At which strain along [110] under uniaxial stress does the minimum direct gap of C (diamond) reach 5.689 eV, within 0.020 eV? I ran r2SCAN calculations in VASP to find out. For this check, the available settings are -2.4, -1.6, -0.8 and 0 %, so the answer has to come from one of those.

Starting at 0 % gives 5.843 eV.

First run: an extreme setting, and the value is too high. There is nothing further out in that direction, so the search moves the other way. −0.8 % gives 5.685 eV.

Done. At −0.8 % the result is 5.685 eV, within range of 5.689 eV, after two runs.

Interpolated, the setting for exactly 5.689 eV is about −0.780 %.